The question here is at which pressure the density of SrF2 (fluorite) reaches 4.43 g/cm³, to within 0.05 g/cm³. We answer it with PBE calculations in GPAW 26.7.0. Any answer must be taken from the settings that can actually be run, which are 0, 5, 10, 15 and 20 GPa.

We start at 0 GPa, which gives 4.14 g/cm³. So far the result is too low, and we know that pressure raises the density. That points to 10 GPa as the next setting. It gives 4.66 g/cm³.

From a straight line through the last two runs, the target should lie near 5.6 GPa. A run at 5 GPa, the nearest setting on offer, gives 4.42 g/cm³. That is close enough to the target of 4.43 g/cm³, and the search stops after three runs.